Which of 14 crystals of space group P4/mmm that contain rhodium has a density of 7.01 g/cm³, within 0.40 g/cm³? Each candidate is calculated in turn. The calculations use PBE in GPAW 26.7.0. Each candidate's mean atomic mass is given in the following table.

| candidate | mean atomic mass (u) |
|---|---|
| Al2RhIr | 87 |
| TaCo2Rh | 100 |
| RhIr | 148 |
| CoRh | 81 |
| Al2CoRh | 54 |
| CeIn5Rh | 117 |
| AgRh | 105 |
| Fe2PdRh | 80 |
| NiRh | 81 |
| Co2RhRu | 80 |
| Al2NiRh | 54 |
| Al2Rh | 52 |
| PtRh | 149 |
| Al2RhRu | 64 |

Earlier results for crystals of space group P4/mmm that contain rhodium show a trend. Those with a higher mean atomic mass mostly have a higher density. This guides the choice. The rule applies only to crystals of space group P4/mmm that contain rhodium.

The search starts with AgRh. The result is 10.96 g/cm³.

Too high. The next pick is Al2RhRu, whose mean atomic mass is lower, at 64 u. The result is 7.89 g/cm³.

A straight line through the last two results puts the target at a mean atomic mass of about 52 u. Of the remaining candidates, Al2Rh comes nearest, at 52 u. It gives 5.08 g/cm³.

This lies below the target. The search moves to a higher mean atomic mass. The candidate is Al2CoRh (54 u), and it gives 7.06 g/cm³.

It matches the target of 7.01 g/cm³. The search stops after four runs.